This section searches for the share of Cu replaced by Pd at which Cu3Ag3Sn2 (Pmm2) has a mean nearest-neighbour distance of 2.7571 Å, within 0.0030 Å. The runs use PBEsol in the unnamed code. No values are stored for settings other than 0, 33.3, 50, 83.3 and 100 %.

The first run, at 0 %, gives 2.7452 Å. Starting from an end of the range produced a value that was too low, so all remaining candidates lie on one side. Next in line is 33.3 %, with a result of 2.7582 Å.

With the target of 2.7571 Å met within the tolerance, the search ends. By interpolation, the setting for exactly 2.7571 Å is about 30.5 %.